## Setting the Drude plasma energy of YNi2B2C (I4/mmm) by means of biaxial strain in the (001) plane

Runs with PBEsol in VASP are used to find the biaxial strain in the (001) plane at which YNi2B2C (I4/mmm) reaches a Drude plasma energy of 4.62 eV. A deviation of up to 0.01 eV is accepted. Calculations are available only at -3, -2, -1 and 0 %.

The first run is at 0 %. It gives 4.59 eV.
The first run used an extreme setting. Its value was too low. Only settings on one side remain. The next run uses −2 %. It gives 4.70 eV.
A linear estimate from the last two runs puts the target near −0.5 %. The closest setting that can be used is −1 %. The run there gives 4.63 eV.
The tolerance is met. The search took three runs in total.